## A crystal with a set elastic constant C11, sought among crystals that contain hafnium

Among 11 crystals that contain hafnium, we seek one with an elastic constant C11 of 149.0 GPa (within 10.0 GPa). Candidates are calculated singly, with PET-OMat-S in UPET, until one meets this. Previous calculations provide the formation energy of each candidate, and the table below gathers them together.

| candidate | formation energy (eV/atom) |
|---|---|
| HfV2WN4 (P3m1) | −0.985 |
| HfNbRu4Si4 (P4/mmm) | −0.547 |
| HfWSiC (R3m) | −0.303 |
| Hf2NiRuSi2 (R-3m) | −0.350 |
| ZrHfAs3Se (P4mm) | −0.887 |
| HfIrSi (P-62m) | −1.055 |
| SrHfSb6 (P4/mmm) | −0.189 |
| HfTiGe2 (R-3m) | −0.525 |
| HfNiSi2 (P4/mmm) | −0.436 |
| ZrHfGa6 (I4mm) | −0.418 |
| Hf2TiCN2 (P3m1) | −1.544 |

Since earlier results for crystals that contain hafnium show the elastic constant C11 mostly to be lower when the formation energy is higher, the candidates are chosen with this in mind.

The search begins with ZrHfAs3Se, for which the calculation gives 170.1 GPa. As the result lies above the target, the next choice is HfTiGe2, with a higher formation energy of −0.525 eV/atom. It gives 155.1 GPa. This is the crystal that was sought, so the search stops after two runs.